# Choice of biaxial strain in the (0001) plane for a target minimum direct gap in ZnCdHgS3 (P3m1)

At what biaxial strain in the (0001) plane does ZnCdHgS3 (P3m1) have a minimum direct gap of 0.50 eV, to within 0.01 eV? I find out with calculations in Quantum ESPRESSO, using PBE+U. The structures used here had been relaxed beforehand with PBEsol, not with the method of the calculations themselves. The available settings are limited to -3.6, -2.4, -1.2 and 0 %. No other settings can be run.

The run at 0 % comes first and gives 0.55 eV. I began at an extreme setting, and the value came out too high. That leaves the settings on a single side, and of these I take −1.2 % next. The result is 0.53 eV. The last step went the right way but not far enough, so I go on to −3.6 %. It gives 0.44 eV. Drawing a straight line through the two latest results, I expect the target at roughly −2.0 %. The nearest setting I can use is −2.4 %. It gives 0.50 eV. With this value inside the tolerance, the search is complete after four runs.